We searched 9 sheets that contain tin for one with a minimum direct gap of 1.72 eV, within 0.04 eV, calculating the minimum direct gap of each candidate in turn with PBE+D3(BJ) in GPAW 26.7.0.

Before the search began, we collected the mean nearest-neighbour distance of each candidate from earlier calculations, as shown in the table.

```
candidate                    form  mean nearest-neighbour distance (Å)
Sn4TeSe4S3               2 layers                               2.6711
ZrHfSnSe6                2 layers                               2.6601
Pt2SnSe6             single layer                               2.5383
HfSn2Se2S4           single layer                               2.5913
SnO                      5 layers                               2.2362
Zr2PtSnS8                2 layers                               2.4665
CdSnS2                   2 layers                               2.5448
SnS2        turned 180°, S over S                               2.5794
SnBiSbSe4            single layer                               2.8797
```

For sheets that contain tin, earlier results had shown that the mean nearest-neighbour distance and the minimum direct gap mostly moved in opposite directions, with a larger mean nearest-neighbour distance giving a smaller minimum direct gap. We relied on this when choosing.

The first candidate was HfSn2Se2S4, whose minimum direct gap came out at 1.25 eV.

That was too low, so a crystal with a smaller mean nearest-neighbour distance came next: Zr2PtSnS8, whose mean nearest-neighbour distance was 2.4665 Å. It gave 1.15 eV.

Zr2PtSnS8 did not follow the rule of thumb, and its result ended further from the target. The mean nearest-neighbour distance therefore did not fully decide the outcome, and we carried on. Because the last result was too low, SnO, with a smaller mean nearest-neighbour distance of 2.2362 Å, was calculated next and gave 1.75 eV.

With this result close enough to 1.72 eV, the search among the crystals was complete.